# Pressure as a means of setting the lattice parameter a of Ga3InSb4 (Amm2)

The question addressed here is what pressure gives Ga3InSb4 (Amm2) a lattice parameter a of 4.340 Å, allowing a deviation of 0.009 Å. It is answered by calculations with r2SCAN in the unnamed code. Only the following settings can be computed: 0, 1, 2 and 4 GPa.

Starting at 0 GPa, the calculation returns 4.413 Å. The result up to this point is too high. Given that pressure usually shortens the lattice parameters, the setting 1 GPa is taken next, and it gives 4.385 Å. A linear estimate from the last two results places the target near 2.6 GPa, so the next run is made at 2 GPa, yielding 4.359 Å. The previous step approached the target without reaching it. A run further along, at 4 GPa, gives 4.312 Å. The results for 2 GPa and 4 GPa, which are neighbours among the available settings, lie on opposite sides of 4.340 Å, and neither is within the tolerance. The closest result is that of 2 GPa, namely 4.359 Å. Drawing a straight line between the two results, the target is met at about 2.8 GPa.